Among 10 nickel-doped crystals, which reaches a maximum atomic orbital moment of 0.09 μB to within 0.01 μB? Calculations with VASP at the PBEsol+SOC level, one crystal at a time, decide it. The geometries come from an earlier r2SCAN relaxation. Earlier calculations give the maximum atomic spin moment of each candidate:

<table>
<tr><th>candidate</th><th>crystal structure</th><th>defect</th><th>max. spin moment of an atom (μB)</th></tr>
<tr><td>ZnS</td><td>P6_3mc</td><td>Ni-doped, cell of 32 atoms</td><td>1.20</td></tr>
<tr><td>BaCu2O2</td><td>I4_1/amd</td><td>Ni-doped, cell of 30 atoms</td><td>0.76</td></tr>
<tr><td>ZnAl2O4</td><td>spinel</td><td>Ni-doped, cell of 56 atoms</td><td>0.72</td></tr>
<tr><td>Al2O3</td><td>R-3c</td><td>Ni-doped, cell of 70 atoms</td><td>0.74</td></tr>
<tr><td>AlN</td><td>zinc blende</td><td>Ni-doped, cell of 54 atoms</td><td>1.61</td></tr>
<tr><td>MgSe</td><td>zinc blende</td><td>Ni-doped, cell of 54 atoms</td><td>1.24</td></tr>
<tr><td>Cu2ZnSnS4</td><td>I-4</td><td>Ni-doped, cell of 40 atoms</td><td>0.97</td></tr>
<tr><td>LiNbO3</td><td>R-3</td><td>Ni-doped, cell of 40 atoms</td><td>1.06</td></tr>
<tr><td>GaN</td><td>wurtzite</td><td>Ni-doped, cell of 36 atoms</td><td>1.64</td></tr>
<tr><td>Li3AlGa2O6</td><td>C2/m</td><td>Ni-doped, cell of 48 atoms</td><td>0.90</td></tr>
</table>

The choice is guided by earlier results for nickel-doped crystals: where the maximum atomic spin moment is larger, the maximum atomic orbital moment is mostly larger.

We start with Ni-doped ZnAl2O4, which gives 0.03 μB.

Below the target, hence Ni-doped Cu2ZnSnS4 next, whose maximum atomic spin moment of 0.97 μB is larger. Result: 0.09 μB.

That matches 0.09 μB within tolerance, and this crystal is the one looked for, found after two runs.